We seek the pressure at which Al2O3 (R-3c) has a mean nearest-neighbour distance of 1.863 Å. A deviation of 0.001 Å is accepted. The mean nearest-neighbour distance is calculated with PBEsol, using GPAW 26.7.0. The choice of setting is limited. A run can be made at 0, 2, 4 and 6 GPa only.

We begin at 0 GPa. The result is 1.869 Å.

So far the result is too high. It is known that pressure usually brings the atoms closer together. The search therefore moves to 4 GPa. The value there is 1.859 Å.

The last two runs define a straight line. It meets the target at roughly 2.4 GPa. The closest setting available is 2 GPa, with a result of 1.863 Å.

This lies within the tolerance of the target, so the search ends.

The runs described so far are gathered in the table below, in their original order.

```json
[
  {"pressure (GPa)": 0, "mean nearest-neighbour distance (Å)": 1.869},
  {"pressure (GPa)": 4, "mean nearest-neighbour distance (Å)": 1.859},
  {"pressure (GPa)": 2, "mean nearest-neighbour distance (Å)": 1.863}
]
```